I looked for a crystal among 11 crystals that contain zinc whose Debye temperature is 330.13 K to within 20.00 K, computing one at a time with PBE in VASP. The table gives the mean atomic mass, known beforehand for all candidates.

```
candidate              mean atomic mass (u)
MgZn2SeS2 (P3m1)                       49.7
Mg3ZnSe4 (Pm-3m)                       56.8
Mg3ZnO4 (Pm-3m)                        25.3
Zn2Cd3TeSe4 (Cm)                       91.1
Zn5TeSe2S2 (I-4m2)                     67.7
LiZnAs (half-Heusler)                  49.1
ZnCd2HgTe4 (P3m1)                     125.1
Zn2CdS3 (P3m1)                         56.6
ZnHgS2 (P6_3mc)                        82.5
ZnSiN2 (R3m)                           30.4
ZnAl2Se4 (spinel)                      62.2
```

Earlier results for crystals that contain zinc show that a higher mean atomic mass mostly goes with a lower Debye temperature, which guides the choice here.

Starting with ZnHgS2: 225.11 K.

Too low. A lower mean atomic mass should help, so the next candidate is Zn5TeSe2S2, with a mean atomic mass of 67.7 u. It gives 278.78 K.

Joining the last two results by a straight line, the target falls at a mean atomic mass of about 53.5 u. Next is Zn2CdS3, at 56.6 u: 292.75 K.

A straight line through the last two results puts the target at a mean atomic mass of about 26.9 u. Closest among those left is Mg3ZnO4 (25.3 u), which gives 756.02 K.

Above the target. A higher mean atomic mass is tried with MgZn2SeS2 (49.7 u), which gives 312.12 K.

So this one matches 330.13 K, and the search ends here.